Finding the strain along [11-20] under uniaxial stress at which the minimum direct gap of HfSe2 (CdI2 type) is 1.306 eV, within 0.007 eV, took several LDA calculations in Quantum ESPRESSO 7.5, which I describe below. The geometries come from an earlier relaxation with r2SCAN+D3(BJ), not from these calculations. Bear in mind that the calculations can be set up at -1.5, -1, -0.5 and 0 % and at no other settings.

At -1.5 %, the first calculation came out at 1.256 eV. With the first run at the very end of the range and its value too low, there was just one direction left to go. -1 % came next and gave 1.308 eV. Since this lies within the tolerance, the search was complete after two runs.